### Determination of the biaxial strain in the (0001) plane that gives HfMoS4 (P-6m2) a specified mean nearest-neighbour distance

Calculations with PBE+D3(BJ) in VASP 6.6.1 are used to find the biaxial strain in the (0001) plane at which the mean nearest-neighbour distance of HfMoS4 (P-6m2) comes to 2.4648 Å, to within 0.0006 Å. Calculations are available only at -1.5, -1, -0.5 and 0 %.

Initially, a run is made at 0 %. It returns 2.4739 Å. So far the result is too high. It is known that stretching a crystal usually moves its atoms apart. The search therefore moves to -0.5 %, and the result there is 2.4695 Å. The last two results, joined by a straight line, point to about -1.03 %. The nearest available setting is used, at -1 %, and gives 2.4652 Å. This result, 2.4652 Å at -1 %, lies within the tolerance, and the search is concluded after three runs.